At what thickness of a film with (11-20) faces would the mean nearest-neighbour distance of WSiC2 (R3m) reach 1.867 Å, within 0.001 Å? Calculations with PBEsol in Quantum ESPRESSO were used to find out. Only a fixed set of settings was available for the simulations: 4.6, 6.2, 7.7 and 9.3 Å.

Starting at 6.2 Å, the calculation returned 1.876 Å. That was too high, and a single run could not show which way to go, so a second run followed at 9.3 Å. It gave 1.894 Å. Moving away from the target prompted a turn to 4.6 Å, giving 1.867 Å. This result fell within the tolerance, so no further runs were needed. In all, the search took three runs.

The following table gathers the runs described so far, from first to last.

```
thickness (Å),mean nearest-neighbour distance (Å)
6.2,1.876
9.3,1.894
4.6,1.867
```